We search for the strain along [111] under uniaxial stress at which the band gap of BaTiO3 (cubic perovskite) reaches 2.85 eV within 0.01 eV, computing each run with HSE03 in the unnamed plane-wave code. The structures come from a prior relaxation with PBEsol. We restrict the calculations to the settings -3.6, -2.4, -1.2 and 0 %, since the setup admits no others.

We begin with a run at 0 %. It gives 2.97 eV.

The value from the first run is too high. That run used an extreme setting, so the search moves to the one side left open and tries -2.4 %. The result is 2.85 eV.

This is close enough to the target of 2.85 eV, and the protocol ends after two runs.